Target: a band gap of 1.342 eV, within 0.090 eV, among 12 crystals of four elements. Candidates were calculated one by one with HSEsol in VASP. Relaxation of the structures had been done with rVV10 ahead of these runs. The table lists the known mean atomic mass of every candidate.

```
candidate    structure  mean atomic mass (u)
PdPtSe4O10         P-1                    49
AlGaSbN           P3m1                    58
Sn4Te3Se4S          Pm                   100
SrAlSiH           P3m1                    36
AlGaSbP           P3m1                    62
AlGaSbAs          P3m1                    73
AlB2PN2             Cm                    18
PbAs2Te2Se2       R-3m                   110
GeBi2Te2S2         R3m                   116
GaB2PN2             Cm                    25
GaInSeS          P-6m2                    74
ScGe2SbTe5        P3m1                   106
```

Among earlier results for crystals of four elements, those with a higher mean atomic mass mostly have a smaller band gap, which guides the choice here.

The first candidate is AlGaSbP, with a band gap of 0.000 eV.

Since the value falls short, we chose AlB2PN2, with a lower mean atomic mass of 18 u, and obtained 2.177 eV.

A straight line through the last two results puts the target at a mean atomic mass of about 35 u. Of those left, SrAlSiH comes nearest (36 u), and it gives 1.067 eV.

Linearly, the target should lie at a mean atomic mass of about 32 u. The nearest remaining crystal is GaB2PN2 (25 u), which gives 2.174 eV.

The closest result was 1.067 eV, obtained for SrAlSiH. That is not close enough, as the results and the guiding rule indicate a mean atomic mass between 25 u and 36 u, and no candidate left untried lies in that range. The search therefore closes without a result.